Goal: find the strain along [010] under uniaxial stress at which Ta2AsP (Imm2) has a volume per atom of 16.60 Å³, within 0.01 Å³. We use MACE-MPA-0 calculations in MACE. The data set covers 0, +1.5, +3 and +4.5 % and no other settings.

We start at 0 %. This gives 16.51 Å³. The value so far is too low. Since stretching a crystal usually gives it more volume, the next run uses +3 %. It gives 16.70 Å³. The last two runs give a linear estimate of about +1.4 %. The next run is at +1.5 %, the nearest available setting. It gives 16.60 Å³. This matches the target of 16.60 Å³ within the tolerance. The search stops after three runs.